## The biaxial strain in the (110) plane needed for a set mean nearest-neighbour distance of Hf3Ge2 (P4/mbm)

At which biaxial strain in the (110) plane does the mean nearest-neighbour distance of Hf3Ge2 (P4/mbm) reach 2.6683 Å, within 0.0020 Å? Answered by r2SCAN calculations in the unnamed code. The settings are limited to -3, -2, -1 and 0 %.

Start at 0 %, giving 2.7011 Å. The result so far is too high, and stretching a crystal usually moves its atoms apart. -2 % is therefore next and gives 2.6779 Å.

A straight line through the last two results points to about -2.8 %. -3 % is the nearest setting and gives 2.6671 Å. This is within tolerance, and the search ends after three runs.